The question is which biaxial strain in the (0001) plane brings the strain normal to the plane of Nb2W3C2N3 (P-6m2) to 1.0 %, within 0.1 %. Each run uses r2SCAN in VASP. Available settings for runs: -2, -1, +1 and +2 %, and none in between.

The search starts at +2 % and gets -0.8 %.

So far the result is too low, and a crystal that is stretched in a plane usually gets thinner across it. The search therefore moves to -1 %: 0.5 %.

A linear estimate from the last two runs puts the target near -2.2 %. The closest setting, -2 %, yields 1.0 %.

That is close enough to 1.0 %, within tolerance, so no further run is made.